**RuB2 (Pmmn): the thickness of a film with (100) faces at which a target density of states near the Fermi level is reached**

The density of states near the Fermi level of RuB2 (Pmmn) is to be brought to 0.335 states/eV per atom, within 0.004 states/eV per atom, by choice of the thickness of a film with (100) faces. Runs at several settings are calculated with r2SCAN in the unnamed code. The runs are restricted to 5.7, 8.5, 11.4 and 14.2 Å.

First, 14.2 Å is tried. This gives 0.247 states/eV per atom.

Too low a value was returned by the first run, made at an extreme setting. This left settings on a single side, of which 11.4 Å was taken next. It gave 0.248 states/eV per atom.

The value moved toward the target without reaching it. Going further, to 8.5 Å, gives 0.270 states/eV per atom.

The direction was right, but the step was too short. A run further on, at 5.7 Å, gives 0.334 states/eV per atom.

Since the tolerance is satisfied, the search stops at this point, after four runs.